The goal is an effective electron mass of 0.58 mₑ, to within 0.02 mₑ, among 11 crystals that contain aluminium. Candidates are calculated one after another with PBEsol in VASP.

The band gap of each candidate is known from earlier calculations:

```
candidate	band gap (eV)
CaLiAlF6 (P-31c)	7.77
Al2Ga3InP6 (Cm)	1.29
Al5In3Sb2As2P4 (Cm)	0.54
Al2SiO5 (P-1)	5.53
LaMgAlO4 (I4mm)	2.37
AlAgTeSe (I2_12_12_1)	0.96
AlPO4 (P3_121)	5.66
YAl2GaN4 (P2/m)	0.76
ZnAlGaO4 (R3m)	1.89
KAlSnO4 (P31c)	2.68
ScAlGa2S6 (R3)	1.45
```

In earlier results for crystals that contain aluminium, band gaps and effective electron masses mostly rise together: a larger band gap, a larger effective electron mass. The selection follows this trend.

The calculation for AlAgTeSe, the first candidate, yields 0.11 mₑ. The value falls short of the target, so the next candidate has a larger band gap. CaLiAlF6, at 7.77 eV, gives 0.58 mₑ. That is the crystal sought. Search complete after two runs.